The aim here is to find the pressure at which InB7N8 (Cmm2) has a lattice parameter a of 5.2779 Å, within 0.0010 Å. The lattice parameter a was calculated with LDA in CP2K 2026.2. The setting can take only the values 0, 2, 4 and 8 GPa, and no other values were available for the calculations.

A first run at 0 GPa gives 5.2850 Å. At this point the value is too high. It is known that pressure usually shortens the lattice parameters. Following this, we chose 2 GPa, which gives 5.2781 Å. The result falls within the tolerance, which completes the search after two runs.